At which biaxial strain in the (001) plane does La2ScInO6 (P2_1/c) attain a band gap of 4.35 eV within 0.01 eV? I address this question with vdW-DF-C09 in SIESTA. The geometries come from an earlier relaxation with PBEsol, not from the method used for the properties. Calculations were feasible at -2.4, -1.2, 0, +1.2 and +2.4 % and at no other setting.

My first run, at 0 %, gives 4.25 eV. Since the result is too low and one run does not indicate the direction, I add a run at -1.2 %, which gives 4.30 eV. From a linear estimate based on the last two runs, I expect the target near -2.4 %. I run the closest available setting, -2.4 %, and obtain 4.35 eV. I reach the target at -2.4 % with 4.35 eV, after three runs in total.